Here is the question. At which biaxial strain in the (0001) plane does the mean nearest-neighbour distance of ZrW2S6 (P3m1) reach 2.453 Å, within 0.001 Å? We answer it with PBE+D3(BJ) calculations in VASP. The catch is that runs exist for -1.5, -1, -0.5 and 0 % and for nothing in between.

First try: 0 %. That gives 2.457 Å. The value came out too high. What we know is that stretching a crystal usually moves its atoms apart. So -1 % is the sensible next step. It gives 2.450 Å. Draw a straight line through the last two runs. It hits the target at about -0.57 %. The nearest setting we can use is -0.5 %, and it gives 2.453 Å. That result falls inside the tolerance. The search ends here, with three runs in total.

Below is the full list of runs. Each row is one run, in the order it was made.

| strain (%) | mean nearest-neighbour distance (Å) |
|---|---|
| 0 | 2.457 |
| -1 | 2.450 |
| -0.5 | 2.453 |